# Searching crystals that contain magnesium for a target minimum direct gap

Among 10 crystals that contain magnesium, we look for one whose minimum direct gap equals 3.173 eV to within 0.080 eV. The minimum direct gap is calculated with r2SCAN-L in VASP, one candidate after another. Earlier calculations provide the formation energy for each of the candidates, and we collect these values in the table that follows.

| candidate | formation energy (eV/atom) |
|---|---|
| Mg2ScCuS4 (I-42m) | −1.430 |
| Ca2MgSe3 (Cc) | −1.724 |
| MgZnO2 (P-4m2) | −2.187 |
| Mg4CdSe3S2 (I-4m2) | −1.324 |
| MgHgS2 (I-42d) | −0.874 |
| Mg2InCuS4 (I-42m) | −1.098 |
| Ca2MgS3 (Cc) | −1.897 |
| Ca2MgTe3 (Cc) | −1.368 |
| MgHfN2 (P3m1) | −1.568 |
| MgZrN2 (P3m1) | −1.480 |

Since earlier results for crystals that contain magnesium mostly pair a higher formation energy with a smaller minimum direct gap, we can use the formation energy to steer the search among these candidates. For the first candidate, Ca2MgS3, the minimum direct gap comes to 3.899 eV. As the last result is too high, we pick MgHfN2, whose formation energy of −1.568 eV/atom is higher, and find 3.486 eV. The straight line through the two most recent results reaches the target at a formation energy of about −1.319 eV/atom. Choosing the nearest remaining crystal, Mg4CdSe3S2 with −1.324 eV/atom, we find 2.450 eV. A straight line through the last two results puts the target at a formation energy of about −1.494 eV/atom. Of the crystals left, MgZrN2 comes nearest, with −1.480 eV/atom, and it gives 3.134 eV. This crystal thus meets the target of 3.173 eV within the tolerance, and the search is complete after four runs.